Among 10 crystals of four elements, one with a volume per atom within 0.80 Å³ of 22.53 Å³ is sought. Calculations with r2SCAN+D3(BJ)-ATM+SOC in the unnamed plane-wave code are run for one candidate at a time.

The mean atomic mass is already known for every candidate and is listed below.

| candidate | structure | mean atomic mass (u) |
|---|---|---|
| Al2GaInN4 | P-6m2 | 37 |
| TeH4CN2 | Pnma | 21 |
| Al4SbAsP2 | R3m | 46 |
| SrCaHgSn | I-4m2 | 112 |
| Zn3Be3TeSe5 | Cm | 62 |
| H4CN2O | Pnma | 8 |
| CdCu2GeTe4 | I-42m | 103 |
| CdAg2GeTe4 | I-42m | 114 |
| H4CSN2 | Pmc2_1 | 10 |
| In4SbAsP2 | R3m | 90 |

The choice of candidates follows a pattern seen in earlier results for crystals of four elements: a higher mean atomic mass mostly comes with a larger volume per atom.

The search begins with TeH4CN2, which gives 13.73 Å³. That is too low, so a crystal with a higher mean atomic mass comes next: Al4SbAsP2, with 46 u. It gives 22.92 Å³. Here the search is complete. This is the crystal that matches 22.53 Å³.